**Search among crystals that contain nickel for a given transverse speed of sound**

Target: a transverse speed of sound of 2.57 km/s, within 0.02 km/s, among 10 crystals that contain nickel. Each candidate is calculated in turn with EAM in LAMMPS.

Earlier calculations provide the mean nearest-neighbour distances below for the candidates.

| candidate | mean nearest-neighbour distance (Å) |
|---|---|
| Fe3Ni8Pt (Pmmm) | 2.49 |
| Co4Ni8PdPt (P2/m) | 2.50 |
| CoNi4 (C2/m) | 2.49 |
| Fe2CoNiPd2 (Amm2) | 2.58 |
| Co3Ni2Pd5 (P3m1) | 2.58 |
| FeNi2Pd (Pmm2) | 2.53 |
| CoNi2Pt (P2/m) | 2.54 |
| TiFeNi3Pt3 (P-4m2) | 2.56 |
| CoNiPt (P3m1) | 2.52 |
| Co3Ni3Pt (R3m) | 2.50 |

For crystals that contain nickel, earlier results show that a larger mean nearest-neighbour distance mostly goes with a lower transverse speed of sound, and the choice of candidates follows this.

The search begins with Fe2CoNiPd2, at 2.30 km/s. To raise the result, CoNi2Pt is chosen for its smaller mean nearest-neighbour distance of 2.54 Å. It gives 2.22 km/s. The result for CoNi2Pt moved away from the target, against the rule of thumb, so the mean nearest-neighbour distance does not decide alone. The search continues. To raise the result, Co4Ni8PdPt is chosen for its smaller mean nearest-neighbour distance of 2.50 Å. It gives 2.56 km/s. The result meets the target of 2.57 km/s within tolerance, and the search ends with this crystal after three runs.